For SiGe (Pmma), we want an ionisation energy of 5.174 eV (within 0.030 eV) and ask which thickness of a hydrogen-capped film with (001) faces gives it. Calculations with vdW-DF2 in SIESTA 5.4.2 were used to find out. Before these calculations, the crystal structures had been relaxed with PBE. The calculations could be done at 5.6, 11.2, 16.8 and 22.4 Å only.

At 5.6 Å, the result is 5.594 eV. The value from the first run, at the extreme setting, was too high. With only one direction left to go, we moved on to 11.2 Å. This run gave 5.192 eV. We stopped here, since this result is within the tolerance. In total the search took two runs.